Task: find the pressure at which the density of Hf3Pt (P6_3/mmc) reaches 16.8 g/cm³, within 0.1 g/cm³. We answer this with PBEsol calculations in Quantum ESPRESSO. The available settings are 0, 2.5, 5 and 10 GPa. No other values can be used.

We start at 0 GPa. The result is 15.8 g/cm³. The value so far is too low. Since pressure raises the density, we move to 5 GPa. It gives 16.3 g/cm³. From the last two runs, a straight line points to about 10.0 GPa. We use 10 GPa, the nearest available setting. The result is 16.8 g/cm³. That meets the target of 16.8 g/cm³. No more runs are needed.